Ti3NbSi2C2 (Pmm2): setting the density with the biaxial strain in the (010) plane

At what biaxial strain in the (010) plane does the density of Ti3NbSi2C2 (Pmm2) come to 4.88 g/cm³, within 0.01 g/cm³? Calculations with PBEsol in VASP 6.6.1 answer this. The available settings are limited to -0.5, 0, +0.5 and +1 %.

At +0.5 %, the first calculation yields 4.83 g/cm³.

Our current value is too low, and stretching a crystal usually lowers its density. The search therefore moves to 0 %, which gives 4.87 g/cm³. This is close enough to the target, and no further runs are needed.